Finding the strain along [0001] under uniaxial stress that gives K2SeO (P6_3mc) the wanted band gap

Goal: find the strain along [0001] under uniaxial stress at which the band gap of K2SeO (P6_3mc) is 2.926 eV, give or take 0.005 eV. The calculations are done with PBE0@PBE in GPAW 26.7.0. Before these calculations, all structures were relaxed with LDA. Runs can only be done at the following settings: -1.6, -0.8, 0, +0.8 and +1.6 %.

The first result, at 0 %, is 2.953 eV.
The value is too high, but one run does not show the direction. We try +0.8 % next and get 2.925 eV.
With that, the result is inside the tolerance and no further runs are needed.